The question here is which of 13 crystals of space group C2/m has an effective hole mass of 1.650 mₑ, within 0.080 mₑ. The effective hole mass was calculated with PBEsol in VASP, for one candidate at a time.

Below, the candidates are listed together with their band gap from earlier calculations.

```
candidate	band gap (eV)
NaAl3Ag2O6	1.315
Al10GaInN12	3.394
Al3Cu2AgO6	1.728
Li2LuBiS4	1.923
WGe2O5	2.612
InBiO3	1.591
Ta8Ag2O21	2.230
La4Y2O9	3.744
KHgSe	0.654
Mg2Sb2O7	2.119
Sc2AlInN4	1.522
AlGaHgSe2	1.131
ZrHfSi2Ge4O16	1.708
```

Among crystals of space group C2/m, a larger band gap mostly goes with a larger effective hole mass, according to earlier results. This guides which candidate to try next.

1. The search begins with Ta8Ag2O21. Its effective hole mass is 2.721 mₑ.
2. The value lies above the target. A crystal with a smaller band gap is therefore next: NaAl3Ag2O6, whose band gap is 1.315 eV. It gives 1.162 mₑ.
3. From the last two results, a straight line suggests a band gap of about 1.601 eV. The nearest candidate still available is InBiO3, with 1.591 eV, and its result is 0.900 mₑ.
4. The rule of thumb fails for InBiO3, whose result lies further from the target. The band gap alone does not determine the outcome, so we proceed with further candidates. Since the result is too low, we moved to a larger band gap and calculated Mg2Sb2O7 (2.119 eV), obtaining 4.091 mₑ.
5. A linear estimate from the last two results places the target near a band gap of 1.715 eV. The closest remaining candidate is ZrHfSi2Ge4O16, at 1.708 eV, which gives 1.670 mₑ.

The calculation for ZrHfSi2Ge4O16 gives 1.670 mₑ, which is close enough to 1.650 mₑ. This took five runs in all.